The task is to find which of 8 crystals of two elements has a Debye temperature of 160.05 K, within 20.00 K. The Debye temperature is computed with PET-OMAD-S in UPET 0.3.1, one candidate at a time. The mean nearest-neighbour distances of the candidates, known from earlier calculations, are as follows:

<table>
<tr><th>candidate</th><th>mean nearest-neighbour distance (Å)</th></tr>
<tr><td>PdSn2 (fluorite)</td><td>2.7903</td></tr>
<tr><td>ZrBe5 (P6/mmm)</td><td>2.2398</td></tr>
<tr><td>AgPt3 (Cu3Au type)</td><td>2.7836</td></tr>
<tr><td>SnTe (NiAs type)</td><td>3.1650</td></tr>
<tr><td>Pt3Ir (Cu3Au type)</td><td>2.7536</td></tr>
<tr><td>Li3P (P6_3/mmc)</td><td>2.4579</td></tr>
<tr><td>Ti2Sn (P6_3/mmc)</td><td>2.7330</td></tr>
<tr><td>NbMo (P2_1/m)</td><td>2.7395</td></tr>
</table>

For crystals of two elements, previous results indicate that the Debye temperature mostly falls as the mean nearest-neighbour distance rises: a larger mean nearest-neighbour distance tends to mean a lower Debye temperature. The choice of candidate follows this trend.

The first candidate is Pt3Ir, and its Debye temperature comes out at 291.25 K.

To bring the value down toward the target, we try a larger mean nearest-neighbour distance. PdSn2, at 2.7903 Å, gives 155.45 K.

This crystal falls within the tolerance of the target, so the search ends with it.